A search was made for the biaxial strain in the (001) plane at which the strain normal to the plane of GeC (rock salt) equals 1.36 % to within 0.30 %, using PBEsol as implemented in GPAW 26.7.0. Only the settings -3, -1.5, +1.5 and +3 % can be examined, as the runs are restricted to these values.

The value obtained at -3 %, the starting point, is 3.04 %.

Because a crystal that is stretched in a plane usually gets thinner across it, a result that is too high points to the side of the range where -1.5 % lies, and the run at that setting gave 1.47 %.

That result falls within the tolerance, which brought the search to an end.